**Finding a crystal with a wanted shear modulus among crystals of space group R3m that contain carbon**

Which of these 12 crystals of space group R3m that contain carbon reaches a shear modulus of 58.5 GPa, to within 5.0 GPa? To find out, we run PET-MAD-S 1.6 calculations in UPET, one crystal after another. Here is the formation energy for each candidate, as found in earlier calculations.

| candidate | formation energy (eV/atom) |
|---|---|
| HfMoSiC | -0.472 |
| TiMoSiC | -0.516 |
| Al2TeC | -0.072 |
| In2TeC | 0.343 |
| Si6SnC | 0.272 |
| ZrMoSiC | -0.457 |
| GeSn5C4 | 0.716 |
| Si7SnC8 | -0.127 |
| HfTa2WC4 | -0.620 |
| MgSnTeC | 0.458 |
| Si5Ge2C3 | 0.248 |
| TaSi8SnC10 | -0.102 |

In earlier results for crystals of space group R3m that contain carbon, the shear modulus was mostly lower where the formation energy was higher. We use that to pick the next candidate. For Si5Ge2C3, the first candidate, we get 78.2 GPa. The result is above the target. Next is In2TeC, whose formation energy is higher at 0.343 eV/atom, and it comes out at 26.7 GPa. The last two results, joined by a straight line, point to a formation energy near 0.284 eV/atom. Running Si6SnC, whose formation energy of 0.272 eV/atom is the nearest among those left, gives 56.2 GPa. That matches 58.5 GPa within the tolerance, so this crystal is the one, found after three runs.